### Finding the pressure that gives ZnIn2O4 (Pnma) a target mean nearest-neighbour distance

The target here is a mean nearest-neighbour distance of 2.003 Å for ZnIn2O4 (Pnma), accepted within 0.001 Å. Runs at different values of the pressure are calculated with PBEsol in VASP until one meets it. Calculations are possible at 0, 1.5, 3, 4.5 and 6 GPa. Settings in between these values are not covered.

At 3 GPa, the first calculation gives 1.993 Å. A result that is too low can be corrected with a known relation, namely that pressure usually brings the atoms closer together. Following it, the search continues at 1.5 GPa, which gives 1.997 Å. From the last two runs, a linear estimate puts the target at about -0.8 GPa. The run is made at 0 GPa, the nearest available setting, and gives 2.002 Å. With this result inside the tolerance, the workflow stops, having used three runs in total.

Here is the complete set of runs from this workflow, arranged by the order of execution.

```
pressure (GPa),mean nearest-neighbour distance (Å)
3,1.993
1.5,1.997
0,2.002
```